The share of Zn replaced by Cd is varied until the lattice parameter a of Mg2Zn4Se5S (P3m1) equals 4.308 Å to within 0.010 Å. Each run is a calculation with PBE in the unnamed plane-wave code. Runs can be carried out at 0, 25, 50, 75 and 100 % only.

The search begins at 50 %, where the result is 4.181 Å.

As the value is too low and its dependence on the setting is not yet known, the next run is made at 75 %, with the result 4.243 Å.

Since the previous step moved toward the target without reaching it, the setting is advanced to 100 %, where the result is 4.309 Å.

The target is met at 100 %, where the value is 4.309 Å. This concludes the search after three runs.